The question here is which pressure brings the maximum zone-centre phonon frequency without LO shift of KMgF3 (cubic perovskite) to 550 cm⁻¹, with a tolerance of 6 cm⁻¹. The runs were done with PBEsol in VASP 6.6.1. Runs are possible only at the following settings: 0, 3, 6 and 9 GPa.

The search begins with a run at 3 GPa, which gives 512 cm⁻¹.

This is too low, and one run does not tell us which way to go. A second run at 0 GPa gives 469 cm⁻¹.

A straight line through the last two runs reaches the target at about 5.7 GPa. The nearest available setting is 6 GPa, which gives 550 cm⁻¹.

This is within the tolerance, so the search ends here.